The question is which of 11 crystals of space group R3m reaches a Young's modulus of 296 GPa, give or take 4 GPa. Each candidate gets its own MACE-MPA-0 calculation in MACE. Here is the mean nearest-neighbour distance of each candidate, from earlier calculations:

```
candidate   mean nearest-neighbour distance (Å)
NaSbTeSe                                  3.010
LaInTeO                                   2.671
Mg2Zn2CdO5                                2.011
Al4InSb5                                  2.698
AlCuTe2                                   2.596
YCuSeO                                    2.274
KTiPI                                     2.798
AlNiCu2                                   2.492
Ti7NbC4                                   2.108
B2PN                                      1.685
GaBAsP                                    2.112
```

Here's a helpful pattern: among crystals of space group R3m, the mean nearest-neighbour distance and the Young's modulus tend to move in opposite directions. A larger mean nearest-neighbour distance mostly means a lower Young's modulus.

First up is LaInTeO: 52 GPa.

This is too low. A crystal with a smaller mean nearest-neighbour distance is next. This is B2PN, with a mean nearest-neighbour distance of 1.685 Å. It gives 294 GPa.

We can stop here. B2PN has 294 GPa, which meets the target of 296 GPa, after two runs.